**CuI (zinc blende): adjusting share of Cu replaced by Ag to obtain a required lattice parameter a**

At which share of Cu replaced by Ag does the lattice parameter a of CuI (zinc blende) reach 6.2077 Å, within 0.0500 Å? This is determined here through PBEsol calculations in VASP. Only the settings 0, 25, 75 and 100 % are accessible to the calculations.

A first calculation is made at 0 %, with the result 5.9427 Å. An extreme setting was used for the first run, and the resulting value fell short of the target. The remaining settings all lie on one side of it. Of these, 75 % came next and gave 6.3185 Å. Since the target falls between the values at 0 % and 75 %, the next run is made at 25 %, between them, and yields 6.0687 Å. The results for the adjacent settings 25 % and 75 % enclose the target of 6.2077 Å, yet both lie outside the tolerance. The search thus ends without a match. The better of the two is 75 %, at 6.3185 Å. Linear interpolation between the results indicates a crossing at about 53 %.